Surface energy among films with (11-20) faces

We calculate the surface energy of 11 films with (11-20) faces one after the other with LDA in VASP, until a value lies within 0.040 J/m² of 1.320 J/m².

Earlier calculations give the mean nearest-neighbour distance of each candidate, listed below.

| candidate | crystal structure | film | mean nearest-neighbour distance (Å) |
|---|---|---|---|
| YAgSe2(11-20) | P3m1 | 6.2 Å | 2.5762 |
| InNiCu(11-20) | P3m1 | 4.2 Å | 2.4931 |
| ZnCu3(11-20) | R-3m | 7.6 Å | 2.4254 |
| Zn2CdTe3(11-20) | P3m1 | 6.5 Å | 2.5960 |
| InAlSb2(11-20) | R3m | 8.9 Å | 2.6841 |
| Al2BiAs(11-20) | R3m | 8.4 Å | 2.5093 |
| GaInSbAs(11-20) | R3m | 6.4 Å | 2.5488 |
| ScAlCu2O4(11-20) | P-3m1 | 7.5 Å | 1.8379 |
| GaAlSb2(11-20) | R3m | 6.5 Å | 2.6335 |
| Li5InTl(11-20) | R3m | 9.1 Å | 2.6986 |
| ScAlN2(11-20) | P-6m2 | 7.0 Å | 1.9454 |

Earlier results for films with (11-20) faces show that those with a larger mean nearest-neighbour distance mostly have a lower surface energy. This guides the choice of candidates.

1. The search begins with GaInSbAs(11-20), which gives 0.533 J/m².
2. To bring the value up, ScAlN2(11-20) is chosen for its smaller mean nearest-neighbour distance of 1.9454 Å. It yields 1.640 J/m².
3. Since the value is above the target, the next candidate has a larger mean nearest-neighbour distance: InNiCu(11-20) at 2.4931 Å, giving 1.340 J/m².

The search therefore ends: this is the crystal sought.